## Picking one of the indium-doped crystals that contain aluminium by its substitution energy

Among 12 indium-doped crystals that contain aluminium, which one has a substitution energy close to 1.122 eV? We accept anything within 0.080 eV. Each run is an r2SCAN calculation in the unnamed code.

Here is the distance to the site's neighbours of each candidate. We know these from earlier calculations.

```
candidate    crystal structure                      defect  mean distance to neighbours (Å)
Y3Ti3Al2C2                P4mm  In-doped, cell of 30 atoms                            3.190
MnAlGe                  P4/nmm  In-doped, cell of 24 atoms                            2.721
Mg6AlSn                  P-6m2  In-doped, cell of 24 atoms                            3.135
SrAl2GaSi                P-3m1  In-doped, cell of 40 atoms                            2.777
Sr2AlGa3Au4               C222  In-doped, cell of 30 atoms                            2.783
Al3Ru2                  I4/mmm  In-doped, cell of 45 atoms                            2.826
TiAl5Ru6                  Cmmm  In-doped, cell of 36 atoms                            2.666
AlGa5N6                     Cm  In-doped, cell of 48 atoms                            2.105
Al5Mo                   P6_322  In-doped, cell of 36 atoms                            2.836
Ti3AlC                   Pm-3m  In-doped, cell of 35 atoms                            3.002
Al3GaP2N2                 P3m1  In-doped, cell of 32 atoms                            2.211
TaAl3                   I4/mmm  In-doped, cell of 36 atoms                            2.872
```

Earlier results for indium-doped crystals that contain aluminium show a trend. Those with a larger distance to the site's neighbours mostly have a lower substitution energy. We use this to guide the choice.

1. The search begins with In-doped TiAl5Ru6. Its substitution energy is 1.925 eV.
2. That is too high. So we want a crystal whose distance to the site's neighbours is larger. We take In-doped Ti3AlC, with a distance to the site's neighbours of 3.002 Å. It gives 0.060 eV.
3. Draw a straight line through the last two results. It puts the target at a distance to the site's neighbours of about 2.811 Å. Of the crystals left, In-doped Al3Ru2 comes nearest, at 2.826 Å. It gives 1.959 eV.
4. The last two results define a straight line. That line reaches the target near a distance to the site's neighbours of 2.904 Å. So we take In-doped TaAl3, at 2.872 Å, and get 1.089 eV.

That is close enough to the target. This crystal is the one, and it took four runs to find.